The aim was to find, among 11 crystals of space group Fm-3m, a crystal whose maximum atomic spin moment equals 6.71 μB to within 0.10 μB. Each candidate was calculated in turn using PBE+U in VASP 6.6.1. Prior calculations have established the volume per atom of all the candidates, and we summarise them as follows.

```
candidate   volume per atom (Å³)
MnIn6Si2O9                  14.7
Eu4Sc7Ru4                   22.6
Gd6Ag23Ge                   20.8
CsTl2FeF6                   21.4
TaFePb2O6                   13.1
K3FeF6                      17.8
Gd9In14Co7                  22.6
Cs3FeF6                     22.3
Ba2YVO6                     14.4
K2InFeF6                    18.4
Rb3FeF6                     19.7
```

Earlier data for crystals of space group Fm-3m suggest that the volume per atom and the maximum atomic spin moment vary together: where the volume per atom is larger, the maximum atomic spin moment is mostly larger as well. The choice of candidates followed this pattern.

The initial candidate was MnIn6Si2O9, whose maximum atomic spin moment came out at 3.79 μB.

The result lies below the target. The next candidate, Rb3FeF6, has a larger volume per atom (19.7 Å³) and gave 4.42 μB.

Since the value was too low, Eu4Sc7Ru4 was calculated next, its volume per atom of 22.6 Å³ being larger. The result was 6.72 μB.

As the value lies within the tolerance, this is the crystal sought, found after three runs.